### Screening crystals that contain antimony for a target minimum optical phonon frequency

Which of 12 crystals that contain antimony has a minimum optical phonon frequency within 5.0 cm⁻¹ of 86.7 cm⁻¹? Candidates are calculated one by one with PBEsol in the unnamed code.

The table lists the bulk modulus of each candidate, taken from earlier calculations.

```
candidate,structure,bulk modulus (GPa)
In6BSb7,R3,46.98
LiYRhSb,F-43m,106.95
LiScRhSb,F-43m,119.02
GaIn6Sb7,R3,43.89
GaIn5Sb6,P3m1,43.13
Al6SbAsP4,C222,77.30
Sn3Sb,I-42d,56.97
Ga6SbAsP4,C222,75.03
AlIn6Sb7,R3,43.45
Ga2In5Sb7,R3m,44.27
AlGaInSb3,Cm,49.27
LiLuRhSb,F-43m,112.55
```

Among crystals that contain antimony, a higher bulk modulus has mostly gone with a higher minimum optical phonon frequency in earlier results. The choice of candidates follows this trend. Starting with Ga6SbAsP4, the result is 69.6 cm⁻¹. Since the value is below the target, a crystal with a higher bulk modulus is chosen next. This is LiYRhSb (106.95 GPa), which gives 136.8 cm⁻¹. Joining the two most recent results by a straight line indicates a bulk modulus of about 83.15 GPa. Among those left, Al6SbAsP4 (77.30 GPa) lies nearest and gives 86.3 cm⁻¹. The result matches the target of 86.7 cm⁻¹ within the tolerance, so this crystal is the one sought.